In this example we had 14 films that contain boron and wanted to find one with a minimum direct gap of 4.2 eV, within 0.1 eV. We calculated the minimum direct gap with PBE in GPAW, one candidate at a time.

The mean nearest-neighbour distance of each candidate was already known from earlier calculations. We listed these values in the table below.

```
candidate	crystal structure	film	mean nearest-neighbour distance (Å)
B2PN(11-20)	R3m	5.8 Å	1.578
Al2BAs3(11-20)	P3m1	5.8 Å	2.226
Al3B2P5(100)	Imm2	3.6 Å	2.060
NbBO4(110)	I4_1/amd	8.9 Å	1.577
BP(110)	zinc blende	11.3 Å	1.940
Al2In2BP5(010)	Cm	5.8 Å	2.236
Al3BP4(010)	Cm	9.3 Å	2.163
CsBSe3(001)	P2_1/c	6.1 Å	2.326
B2SbP(11-20)	P3m1	6.9 Å	1.991
GaBAs2(11-20)	P3m1	7.4 Å	2.196
BN(11-20)	wurtzite	7.7 Å	1.500
ScBN2(110)	C2/m	7.8 Å	1.593
AlB2N3(010)	Cm	6.6 Å	1.536
AlBAs2(11-20)	–	9 Å, As at the surface	2.167
```

Among films that contain boron, a larger mean nearest-neighbour distance had mostly gone together with a smaller minimum direct gap in earlier results. This pattern helped us decide which candidate to try.

We began with NbBO4(110) and obtained a minimum direct gap of 2.7 eV.

Since the value was too low, the next candidate needed a smaller mean nearest-neighbour distance. We took BN(11-20) (1.500 Å), which gave 4.2 eV.

This crystal met the target of 4.2 eV within the tolerance, so we stopped.